A formation energy to order: choosing from crystals that contain boron

My aim was a crystal with a formation energy of -1.017 eV/atom, within 0.030 eV/atom, chosen from 9 crystals that contain boron. I calculated each candidate's formation energy in turn with rev-vdW-DF2 in VASP.

The mean atomic mass is already known for all candidates, as listed here:

| candidate | structure | mean atomic mass (u) |
|---|---|---|
| Ga2InBN4 | P-6m2 | 40 |
| MoB | I4_1/amd | 53 |
| AlGa2B3P6 | P3m1 | 32 |
| Al3B5N8 | Pm | 15 |
| B2PN | Pmm2 | 17 |
| InB2PN2 | P3m1 | 33 |
| AlB3P2N2 | Cm | 19 |
| AuBS2 | Pmc2_1 | 68 |
| InB2N3 | P6_3/mcm | 30 |

For crystals that contain boron, earlier results show a clear tendency: a higher mean atomic mass mostly comes with a higher formation energy. I let this guide the choice.

I began with Ga2InBN4 and got 0.474 eV/atom. Since the value is too high, I chose Al3B5N8, with a mean atomic mass of 15 u, which is lower. The result is -1.004 eV/atom. That meets the target of -1.017 eV/atom, so this crystal is the one.